Which of 12 crystals of four elements has a density of 1.7 g/cm³, within 0.2 g/cm³? The density is calculated with MACE-MPA-0+D3(BJ) in MACE 0.3.16, one candidate at a time. Already available for all candidates is the mean atomic mass:

| candidate | mean atomic mass (u) |
|---|---|
| SrTiGeO5 (P2_1/c) | 36 |
| Ti2InAgO6 (I-42m) | 41 |
| AlGaIn2Sb4 (Fmm2) | 102 |
| CuSiSbS (R3m) | 61 |
| SeC2S2N2 (Pnma) | 28 |
| Zr2HfTiS8 (C222) | 55 |
| Sb4AsTe4Br (Cm) | 115 |
| Sr3Si6N2O12 (P-3) | 28 |
| WMoTeS3 (P3m1) | 84 |
| Y2Sc3AlN6 (Cm) | 35 |
| LiBH8O7 (P-1) | 8 |
| Zn4Sn4SbP7 (P1) | 67 |

For crystals of four elements, earlier results link a higher mean atomic mass mostly to a higher density. The next candidate is picked accordingly.

1. The first candidate is Y2Sc3AlN6, with a density of 4.9 g/cm³.
2. Too high, hence SeC2S2N2, with mean atomic mass 28 u, which is lower. It gives 2.3 g/cm³.
3. Too high. Next is LiBH8O7, whose mean atomic mass is lower (8 u). Result: 1.7 g/cm³.

This is the crystal sought. The search took three runs.